Target: a mean nearest-neighbour distance of 2.311 Å, within 0.040 Å. Candidates: 12 crystals of three elements. Each is calculated in turn with PBEsol in VASP 6.6.1.

For every candidate the mean atomic mass is known in advance:

```json
[
  {"candidate": "TiTlNi (P-62m)", "mean atomic mass (u)": 104},
  {"candidate": "Fe2P2O7 (C2/m)", "mean atomic mass (u)": 26},
  {"candidate": "CdSn2O3 (P2_1/m)", "mean atomic mass (u)": 66},
  {"candidate": "TiMoN2 (P-6)", "mean atomic mass (u)": 43},
  {"candidate": "Cd3Hg5S8 (P3m1)", "mean atomic mass (u)": 100},
  {"candidate": "In2Ni3Cu3 (Pmm2)", "mean atomic mass (u)": 75},
  {"candidate": "CaNi2O4 (I4_1/a)", "mean atomic mass (u)": 32},
  {"candidate": "InAu3Sb (P2/m)", "mean atomic mass (u)": 165},
  {"candidate": "NbMoSi4 (C2/m)", "mean atomic mass (u)": 50},
  {"candidate": "B3P2N (P3m1)", "mean atomic mass (u)": 18},
  {"candidate": "BeCo2Si (Heusler)", "mean atomic mass (u)": 39},
  {"candidate": "CaW6O18 (P6/mmm)", "mean atomic mass (u)": 57}
]
```

The choice is guided by earlier results for crystals of three elements: where the mean atomic mass is higher, the mean nearest-neighbour distance is mostly larger as well. First: NbMoSi4. Result: 2.625 Å. Above the target. B3P2N has a lower mean atomic mass, 18 u, and gives 1.768 Å. Linear estimate: a mean atomic mass of about 38 u. Nearest remaining candidate: BeCo2Si, at 39 u. Result: 2.298 Å. This is the crystal that was looked for, so the search ends.